The task is to find, among 11 crystals of space group P6/mmm, a crystal whose volume per atom is 16.4 Å³, within 0.4 Å³. Each candidate is calculated in turn with BLYP+D3(BJ) as implemented in VASP. Each candidate's mean atomic mass is available beforehand and is shown below.

```
candidate  mean atomic mass (u)
YbSi2                     76.41
Ge                        72.63
ZrB2                      37.61
HfB2                      66.70
TiB2                      23.16
MgB2                      15.31
Cu2Te                     84.90
C                         12.01
Mo                        95.95
YbRu3B2                   82.98
Ti                        47.87
```

For crystals of space group P6/mmm, earlier results indicate that the volume per atom is mostly larger when the mean atomic mass is higher. The search makes use of this. We start with TiB2, which gives 8.2 Å³. The value falls short of the target, so we turn to a higher mean atomic mass and calculate YbRu3B2 (82.98 u), which yields 12.9 Å³. The result lies below the target. Moving to a higher mean atomic mass, we calculate Mo (mean atomic mass 95.95 u) and find 16.3 Å³. This crystal matches the target of 16.4 Å³ within the tolerance and is the one that was looked for.